The runs below seek the share of Y replaced by In at which YN (rock salt) has a lattice parameter a of 4.903 Å, within 0.010 Å. All of them were carried out with r2SCAN in VASP. Because runs are possible only at 0, 25, 50, 75 and 100 %, any setting outside this list lies beyond what the data set can address.

The search begins at 50 %, where the result is 4.795 Å. The result is too low, but one run cannot show which way the setting should change, so the next calculation is done at 25 %. It gives 4.851 Å. According to a linear estimate based on the last two runs, the target is reached at about 2 %. The nearest available setting is 0 %, where the result is 4.896 Å. The target is reached at 0 %, with 4.896 Å. This took three runs in all.